**Search among crystals of two elements for a target minimum direct gap**

To find which of 14 crystals of two elements has a minimum direct gap of 2.72 eV within 0.10 eV, I calculated the candidates one by one with LDA in GPAW. Before these calculations, I relaxed all structures with PBEsol.

The mean atomic mass of each candidate is already known and is listed in the following table.

| candidate | structure | mean atomic mass (u) |
|---|---|---|
| BeS | NiAs type | 20.5 |
| CaSe | P6_3/mmc | 59.5 |
| Al2S3 | Cc | 30.0 |
| ZrS2 | Pca2_1 | 51.8 |
| Al2Se3 | R3 | 58.2 |
| BP | zinc blende | 20.9 |
| NaI | CsCl type | 74.9 |
| MgS | P6_3mc | 28.2 |
| Si3N4 | Fd-3m | 20.0 |
| Na2S | antifluorite | 26.0 |
| Mg3P2 | P-3m1 | 27.0 |
| LiO | P-6m2 | 11.5 |
| Si3N4 | P6_3/m | 20.0 |
| Si3N4 | P31c | 20.0 |

Among crystals of two elements, a higher mean atomic mass has mostly gone with a smaller minimum direct gap in earlier results, and I chose candidates accordingly.

1. For the first candidate, Si3N4 (P6_3/m), the calculation gives 4.36 eV.
2. Since the result exceeds the target, the next candidate has a higher mean atomic mass. I took ZrS2 (51.8 u) and obtained 1.08 eV.
3. From a linear estimate based on the last two results, the target corresponds to a mean atomic mass near 35.9 u. The closest remaining candidate is Al2S3, with 30.0 u. Its result is 2.74 eV.

With this result, the crystal meets the target value 2.72 eV, and no further candidates were needed.